### CoSi2 (fluorite): setting the density by way of the biaxial strain in the (111) plane

Here the task is to find which biaxial strain in the (111) plane gives CoSi2 (fluorite) a density of 5.16 g/cm³, within 0.01 g/cm³, and r2SCAN calculations in VASP 6.6.1 do the work. Keep in mind, though, that runs are possible at -1.5, -1, -0.5 and 0 % and nowhere in between.

We start at 0 %, which gives 5.10 g/cm³. The value so far is too low, and since stretching a crystal usually lowers its density, the next setting to try is −0.5 %, which gives 5.13 g/cm³. Following a straight line through the last two results lands us near −1.00 %. Running at the closest setting, −1 %, we get 5.16 g/cm³. That is close enough, and with three runs made the search is finished.

Here are all of those runs again, listed in the order we did them.

| strain (%) | density (g/cm³) |
|---|---|
| 0 | 5.10 |
| −0.5 | 5.13 |
| −1 | 5.16 |